## A target change in volume per atom among point defects in crystals that contain arsenic

This section seeks, among 12 point defects in crystals that contain arsenic, one whose change in volume per atom is 1.825 % within 0.100 %. Each candidate is calculated in turn with LDA in VASP 6.6.1. From earlier calculations, the distance to the site's neighbours is available for every candidate. These values appear in the table that follows.

```json
[
  {"candidate": "Al4GaAs5", "crystal structure": "Imm2", "defect": "10% Ge", "mean distance to neighbours (Å)": 2.428},
  {"candidate": "Cd2AsBr", "crystal structure": "R3m", "defect": "Ga-doped, cell of 28 atoms", "mean distance to neighbours (Å)": 2.387},
  {"candidate": "GaInSbAs", "crystal structure": "R3m", "defect": "25% Zn, +1.5% biaxial strain in the (0001) plane", "mean distance to neighbours (Å)": 2.557},
  {"candidate": "Al2Ga2InAs5", "crystal structure": "R3m", "defect": "16.7% Si", "mean distance to neighbours (Å)": 2.407},
  {"candidate": "Al3SbAsP", "crystal structure": "P3m1", "defect": "S-doped, cell of 24 atoms", "mean distance to neighbours (Å)": 2.477},
  {"candidate": "AlGaSbAs", "crystal structure": "P3m1", "defect": "Se-doped, −2% biaxial strain in the (0001) plane, cell of 36 atoms", "mean distance to neighbours (Å)": 2.513},
  {"candidate": "Al5AsP4", "crystal structure": "R3m", "defect": "Se-doped, cell of 40 atoms", "mean distance to neighbours (Å)": 2.501},
  {"candidate": "In2SbAs", "crystal structure": "P-4m2", "defect": "25% Sn", "mean distance to neighbours (Å)": 2.668},
  {"candidate": "GaAlAs2", "crystal structure": "R3m", "defect": "P-doped, cell of 28 atoms", "mean distance to neighbours (Å)": 2.366},
  {"candidate": "Ga5AsP4", "crystal structure": "R3m", "defect": "Mg-doped, cell of 30 atoms", "mean distance to neighbours (Å)": 2.459},
  {"candidate": "Ga6AsP2N3", "crystal structure": "P31m", "defect": "16.7% Zn", "mean distance to neighbours (Å)": 2.134},
  {"candidate": "Ga2AsP", "crystal structure": "Pm", "defect": "C-doped, cell of 24 atoms", "mean distance to neighbours (Å)": 2.020}
]
```

As earlier results for point defects in crystals that contain arsenic show, those with a larger distance to the site's neighbours tend to have a larger change in volume per atom, which serves as a guide in choosing candidates.

1. A first calculation for Ga-doped Cd2AsBr yields -1.148 %.
2. The result is too low, so the next candidate should have a larger distance to the site's neighbours: In2SbAs with 25% Sn, at 2.668 Å, which gives 2.413 %.
3. According to a linear estimate from the last two results, the target lies at a distance to the site's neighbours of about 2.622 Å. Among those left, GaInSbAs with 25% Zn is nearest (2.557 Å) and gives 0.035 %.

After three runs, the search ends without a match. Going by the results so far and the rule that guided the search, the wanted crystal should have a distance to the site's neighbours between 2.557 Å and 2.668 Å, yet none of the untried candidates falls in that range. The closest result was that of In2SbAs with 25% Sn, with 2.413 %.